**Which biaxial strain in the (100) plane gives ZnGeSn2O4 (Cm) the wanted minimum direct gap**

The target was a minimum direct gap of 2.61 eV for ZnGeSn2O4 (Cm), within 0.01 eV, reached by varying the biaxial strain in the (100) plane. The calculations used HSE06@PBE in GPAW. Before these calculations, the structures were relaxed with PBE. Runs were possible only at -2.4, -1.2, 0, +1.2 and +2.4 %.

Run 1 was made at −1.2 % and gave 2.67 eV. Too high, but one point did not fix the direction. A second run at 0 % gave 2.64 eV. The last two results, joined by a straight line, pointed to about +1.2 %. The nearest setting was +1.2 %, which gave 2.61 eV. That met the target of 2.61 eV within the tolerance, which closed the search.